This search goes through 12 crystals of space group P3m1 that contain bromine to find one with an effective electron mass of 0.142 mₑ, within 0.010 mₑ. The effective electron mass is calculated for one candidate at a time, using PBE in VASP 6.6.1. Here is the band gap of each candidate, taken from earlier calculations.

| candidate | band gap (eV) |
|---|---|
| Na2LiBr2Cl | 4.29 |
| Na2AuBr2Cl | 1.19 |
| Na2CuBr2Cl | 1.37 |
| In2Ag4BrCl5 | 1.49 |
| Li2CuBr2Cl | 1.80 |
| CuAgBr2 | 0.39 |
| NaAgBr2 | 1.70 |
| Cu2BrCl | 0.45 |
| K2CuBr2Cl | 1.30 |
| Cs3BiSbBr9 | 2.32 |
| Mg2PBr | 1.83 |
| Cs3SbAsBr9 | 2.03 |

In earlier results for crystals of space group P3m1 that contain bromine, the crystals with a larger effective electron mass were mostly the ones with a larger band gap, so we use the band gap to guide the search.

Our first calculation is for Na2AuBr2Cl. The result is 0.345 mₑ. The result is above the target, so we move to a smaller band gap and try CuAgBr2, at 0.39 eV. It gives 0.143 mₑ. So this crystal matches within the tolerance, and the search stops here.